I want to find, among 8 crystals that contain tellurium, one with a maximum atomic spin moment of 1.466 μB, within 0.050 μB. I compute the candidates one after another with LDA in Quantum ESPRESSO.

The table below lists the volume per atom of each candidate, taken from earlier calculations.

| candidate | structure | volume per atom (Å³) |
|---|---|---|
| Cr2TeSe | P4mm | 19.1 |
| Cr3Ag3Te3SeS2 | Cm | 20.4 |
| CrAgTeS | R3m | 19.9 |
| Cr3Te | Fm-3m | 13.1 |
| Cr3Ag3Te3Se2S | Cm | 20.9 |
| MnCdTe2 | P-3m1 | 23.9 |
| BaFe2Te3 | Cmcm | 26.1 |
| CrAgTeSe | R3m | 21.6 |

Earlier results for crystals that contain tellurium show that those with a larger volume per atom mostly have a larger maximum atomic spin moment. I use this to guide the choice of the next candidate.

I start with MnCdTe2. Its maximum atomic spin moment comes out as 3.814 μB. Since the result exceeds the target, I choose Cr3Te, with a smaller volume per atom of 13.1 Å³. It yields 1.446 μB. This is the crystal sought. The search is complete.